# Strain along [100] under uniaxial stress as a control on the density of Ga2TeS2 (I4_1md)

Which strain along [100] under uniaxial stress gives Ga2TeS2 (I4_1md) a density of 4.404 g/cm³, within 0.008 g/cm³? We answer this with PBEsol calculations in the unnamed plane-wave code. The answer has to come from a fixed set of settings, because runs are possible only at -3, -1.5, 0, +1.5 and +3 %.

We begin at +1.5 %, which gives 4.323 g/cm³. So far the result is too low. We know that stretching a crystal usually lowers its density. This points us to 0 %, and the run there gives 4.362 g/cm³. The last two runs, joined by a straight line, put the target at about -1.6 %. We take -1.5 % as the nearest setting and find 4.403 g/cm³. This is within the tolerance, so the search stops here.